## Screening films with (100) faces for a target work function

This entry searches 10 films with (100) faces for one with a work function of 3.1 eV, within 0.1 eV. Each candidate is calculated in turn with PBE in SIESTA. For each candidate, the mean nearest-neighbour distance is known from earlier calculations:

<table>
<tr><th>candidate</th><th>crystal structure</th><th>film</th><th>mean nearest-neighbour distance (Å)</th></tr>
<tr><td>Cu6Pt(100)</td><td>C2/m</td><td>12.9 Å</td><td>2.5349</td></tr>
<tr><td>Ti2Al3Ga3(100)</td><td>–</td><td>8 Å, Al at the surface</td><td>2.7053</td></tr>
<tr><td>HfCoNiSi2(100)</td><td>I-4m2</td><td>7.4 Å</td><td>2.3324</td></tr>
<tr><td>BaAl2Pb2(100)</td><td>–</td><td>9 Å, Pb at the surface</td><td>2.9226</td></tr>
<tr><td>LiCu3(100)</td><td>I4/mmm</td><td>7.3 Å</td><td>2.5053</td></tr>
<tr><td>NiPtSiGe(100)</td><td>Pmn2_1</td><td>3.6 Å</td><td>2.4026</td></tr>
<tr><td>LaYNi4Si4(100)</td><td>–</td><td>8 Å, Y at the surface</td><td>2.4075</td></tr>
<tr><td>AlNi2As(100)</td><td>Pmn2_1</td><td>5.3 Å</td><td>2.3696</td></tr>
<tr><td>Ni2PI(100)</td><td>Pmn2_1</td><td>3.5 Å</td><td>2.2005</td></tr>
<tr><td>HfCo2Si2(100)</td><td>I4/mmm</td><td>3.7 Å</td><td>2.3351</td></tr>
</table>

Among films with (100) faces, a larger mean nearest-neighbour distance has mostly gone with a smaller work function in earlier results. That is a useful guide for picking the next candidate.

The first crystal calculated is Ti2Al3Ga3(100). Its work function is 4.1 eV. To bring the value down, a crystal with a larger mean nearest-neighbour distance is needed. BaAl2Pb2(100), with a mean nearest-neighbour distance of 2.9226 Å, gives 3.2 eV. This crystal is within the tolerance, and the search is complete.